Search over thickness of a film with (11-20) faces for a given density of states near the Fermi level of Nb2CN (P3m1)

The question is at which thickness of a film with (11-20) faces the density of states near the Fermi level of Nb2CN (P3m1) comes to 0.360 states/eV per atom, within 0.010 states/eV per atom. The runs use PW91 in VASP 6.6.1. The crystal structures were relaxed beforehand with PBEsol, a different method. Only the settings 4.9, 6.5, 8.1 and 9.8 Å can be computed.

The search starts at 8.1 Å. The result is 0.541 states/eV per atom. This is too high. The direction is not yet known, so a second run is made at 4.9 Å. It gives 0.360 states/eV per atom. This matches 0.360 states/eV per atom within the tolerance. The search stops after two runs.